The target is a change in volume per atom of -0.942 %, with a tolerance of 0.200 %. We compute candidates from 11 point defects in crystals that contain phosphorus one after the other, using LDA in SIESTA 5.4.2.

Before the search starts, we list the distance to the site's neighbours of each candidate from earlier calculations.

| candidate | crystal structure | defect | mean distance to neighbours (Å) |
|---|---|---|---|
| GaIn3SbP3 | Pmm2 | 16.7% Sn | 2.716 |
| AlIn3P4 | R3m | Zn-doped, cell of 32 atoms | 2.391 |
| InP | zinc blende | Ir-doped, cell of 32 atoms | 2.263 |
| TaNbP2 | Cm | 16.7% Mo | 2.479 |
| AlIn5P6 | Pm | Cd-doped, cell of 24 atoms | 2.501 |
| CdP2 | Pna2_1 | In-doped, cell of 24 atoms | 2.570 |
| Al2In2Sb3P | P3m1 | 12.5% Cd | 2.713 |
| GaIn3P4 | P-43m | 25% Te | 2.838 |
| Ga3In4AsP6 | Cm | 25% Pb | 2.698 |
| Al5GaAs2P4 | P3m1 | 20% Zn | 2.410 |
| Ca2Sc2P2C | P-6m2 | 12.5% Ge | 2.791 |

Earlier results for point defects in crystals that contain phosphorus show that those with a larger distance to the site's neighbours mostly have a larger change in volume per atom. This guides the choice of the next candidate. The search opens with Ga3In4AsP6 with 25% Pb. Its change in volume per atom is 3.233 %. Since the result is too high, we go to a smaller distance to the site's neighbours: Cd-doped AlIn5P6, at 2.501 Å, gives -0.464 %. Drawing a straight line through the last two results, we expect the target at a distance to the site's neighbours of about 2.476 Å. The nearest candidate left is TaNbP2 with 16.7% Mo (2.479 Å), which yields -0.880 %. The value meets the target of -0.942 % within the tolerance, so this crystal is the one we want.